# Screening crystals that contain aluminium by volume per atom

Among 9 crystals that contain aluminium, one with a volume per atom of 17.3 Å³ to within 0.3 Å³ is sought. Each candidate in turn is calculated with PBE in VASP.

The search can draw on the mean atomic mass of each candidate, already known and given in the table below.

| candidate | structure | mean atomic mass (u) |
|---|---|---|
| Li2AlO | C2/m | 14.22 |
| Al6W | P6_3/m | 49.39 |
| Ga3AlAs4 | P1 | 66.98 |
| ScAlN2 | P4/nmm | 24.99 |
| AlCu6 | Fm-3m | 58.32 |
| AlO | CsCl type | 21.49 |
| Al3C2 | P-4m2 | 20.99 |
| AlH3 | Cu3Au type | 7.50 |
| Al6W | Fm-3m | 49.39 |

Among crystals that contain aluminium, a higher mean atomic mass has mostly gone together with a larger volume per atom in earlier results, and the choice of candidates follows this trend.

1. AlO is taken first, with a result of 10.6 Å³.
2. Since the value is too low, Al6W (Fm-3m) is chosen next for its higher mean atomic mass of 49.39 u. It yields 17.2 Å³.

The value of 17.2 Å³ for Al6W (Fm-3m) meets the target, and the search ends after two runs.